## Finding a crystal with a set maximum zone-centre phonon frequency without LO shift among crystals that contain lithium

Which of 11 crystals that contain lithium has a maximum zone-centre phonon frequency without LO shift of 884.9 cm⁻¹, within 20.0 cm⁻¹? The maximum zone-centre phonon frequency without LO shift is calculated with PET-OMAD-S+D3(BJ) in UPET 0.3.1, one candidate at a time.

Table of bulk moduli for the candidates, taken from earlier calculations:

| candidate | structure | bulk modulus (GPa) |
|---|---|---|
| Li2BiSbO6 | R3 | 79 |
| LiInCd2Se4 | I-42m | 45 |
| LiInW2O8 | P2 | 117 |
| Li2VBiO6 | R3 | 80 |
| LiAlSi2N4 | I-4 | 190 |
| NaLiCl2 | P4/mmm | 33 |
| Li5AgCl6 | C2/m | 43 |
| Li2BiAsO6 | R3 | 82 |
| Li2NbBiO6 | R3 | 78 |
| Li2BiPO6 | R3 | 84 |
| NaLi2As | Heusler | 40 |

Guide for the search: among crystals that contain lithium, the bulk modulus and the maximum zone-centre phonon frequency without LO shift have mostly risen together in earlier results, a higher bulk modulus going with a higher maximum zone-centre phonon frequency without LO shift.

First candidate: Li5AgCl6, maximum zone-centre phonon frequency without LO shift 414.7 cm⁻¹.

Result below target. Next candidate LiInW2O8, whose bulk modulus of 117 GPa is higher. It gives 902.5 cm⁻¹.

Match found: this is the crystal that was looked for. Search closed.